**Setting the lattice parameter a of ScAlGaInO6 (Cm) by pressure**

At which pressure does the lattice parameter a of ScAlGaInO6 (Cm) come to 12.536 Å, within 0.010 Å? Calculations with PET-MAD-S 1.6 in UPET 0.3.1 answer this. Only the settings 0, 2.5, 5 and 7.5 GPa can be run.

Starting at 0 GPa, the calculation gives 12.689 Å. Status: too high. Because pressure usually shortens the lattice parameters, the search moves to 2.5 GPa, which yields 12.611 Å. By a linear estimate, the target lies at about 4.9 GPa. Running at the nearest available setting, 5 GPa, gives 12.530 Å. The target of 12.536 Å is met within tolerance, and the search stops here.